WSe2 (P6_3/mmc): finding the pressure that gives a chosen mean nearest-neighbour distance

The task is to find the pressure that gives WSe2 (P6_3/mmc) a mean nearest-neighbour distance of 2.5199 Å, to within 0.0010 Å. The mean nearest-neighbour distance is calculated with GFN1-xTB in tblite 0.8.0. The available runs are limited to 0, 1.5, 3 and 6 GPa.

A first calculation at 3 GPa gives 2.5083 Å. At this stage the value is too low. Because pressure usually brings the atoms closer together, the search moves to 0 GPa. The result is 2.5196 Å. The tolerance is satisfied. The search therefore ends.